### Finding the pressure at which SrCaZr2O6 (Imm2) reaches a given band gap

The target is a band gap of 6.528 eV for SrCaZr2O6 (Imm2), within 0.005 eV, and the setting to find is the pressure. The runs used PBE0@PBE in GPAW 26.7.0. These values rest on structures relaxed with LDA. The setup allows runs at 0, 5, 10, 15 and 20 GPa and at no other settings.

At 5 GPa, the first run gives 6.473 eV. This is below the target, and the direction is not yet known. A second run at 0 GPa gives 6.434 eV. From a straight line through the last two points, the target falls at about 12.1 GPa. At 10 GPa, the nearest setting, the result is 6.504 eV. A linear estimate through the last two runs gives about 13.4 GPa. 15 GPa is the nearest setting there, with 6.527 eV. This lies within the tolerance of the target, which ends the search.